Among 11 crystals that contain niobium, I looked for one with a mean nearest-neighbour distance of 2.6303 Å to within 0.0200 Å. The calculations were done with PET-OMAD-S in UPET, one candidate at a time. The table below gives the known mean atomic mass of each candidate.

| candidate | structure | mean atomic mass (u) |
|---|---|---|
| YNb6Sn6 | P6/mmm | 104.5 |
| TiTa2Nb2N5 | R3m | 66.6 |
| Na3NbO8 | I-42m | 24.2 |
| TiNbAlC | P6_3mc | 44.9 |
| Nb4SeS3 | P-6m2 | 68.3 |
| Nb2AlC | R-3m | 56.2 |
| Ti2Ta2NbSi5 | R3m | 69.1 |
| Ti2NbCN2 | Imm2 | 38.1 |
| NbMoN2 | Pnnm | 54.2 |
| Nb2CN | P4/nmm | 53.0 |
| NbAg3Se4 | P-42m | 91.6 |

For crystals that contain niobium, earlier results suggest that the mean atomic mass and the mean nearest-neighbour distance mostly rise together: a higher mean atomic mass tends to mean a larger mean nearest-neighbour distance. I chose the candidates with this in mind. I started with NbMoN2, which gave 2.1860 Å. Too low, so the search moved to a higher mean atomic mass. The next candidate, NbAg3Se4 with 91.6 u, gave 2.5246 Å. Drawing a straight line through the last two results, the target should lie near a mean atomic mass of 103.3 u. The closest remaining candidate is YNb6Sn6 (104.5 u), which gave 2.9080 Å. The short version is that the search found nothing. Its guiding rule and the values we have so far point to a mean atomic mass between 91.6 u and 104.5 u for the crystal we are after. Among the candidates still untried, none has a value in that interval. Of everything we computed, NbAg3Se4 was nearest, at 2.5246 Å.